We look for the strain along [1-100] under uniaxial stress at which WSi2 (P6_222) has a density of 10.05 g/cm³, within 0.01 g/cm³, and run r2SCAN calculations in VASP to find it. We pick the answer from -1.6, -0.8, 0, +0.8 and +1.6 %, because those are the only settings we can run.

We begin with 0 %, which gives 9.95 g/cm³. The current value is too low. Physics tells us that stretching a crystal usually lowers its density. On that basis we pick -1.6 % next and get 10.05 g/cm³. This meets the target of 10.05 g/cm³ within the tolerance, which ends the search after two runs.